**Selection of crystals with the cubic perovskite structure by Debye temperature**

For 10 crystals with the cubic perovskite structure, the Debye temperature is calculated successively with PET-OMat-S in UPET until one is found with a value of 482.9 K, within 10.0 K. Earlier calculations provide the mean nearest-neighbour distance of each candidate, as listed in the following table.

```
candidate	mean nearest-neighbour distance (Å)
YCoO3	2.016
SrHfO3	2.241
TiBiO3	2.147
RbBiO3	2.349
KBiO3	2.323
SrAuH3	2.147
KCdF3	2.420
CsBiO3	2.394
KVH3	2.124
CsSnBr3	3.195
```

Prior results for crystals with the cubic perovskite structure suggest that the Debye temperature is mostly lower where the mean nearest-neighbour distance is larger, and the search makes use of this relation.

1. The first calculation concerns SrHfO3 and yields a Debye temperature of 497.9 K.
2. This result is too high, so a crystal with a larger mean nearest-neighbour distance is taken next: RbBiO3, whose mean nearest-neighbour distance is 2.349 Å. It gives 393.1 K.
3. A linear estimate based on the last two calculations gives a mean nearest-neighbour distance of approximately 2.256 Å. The search continues with KBiO3, whose mean nearest-neighbour distance of 2.323 Å is the nearest available, and obtains 426.6 K.

Taken together with the guiding rule, the results place the mean nearest-neighbour distance of the desired crystal between 2.241 Å and 2.323 Å, in keeping with the target of 482.9 K. No candidate yet to be examined has a mean nearest-neighbour distance in this range, and the search therefore concluded without a result. Of the crystals computed, SrHfO3 came closest, with 497.9 K.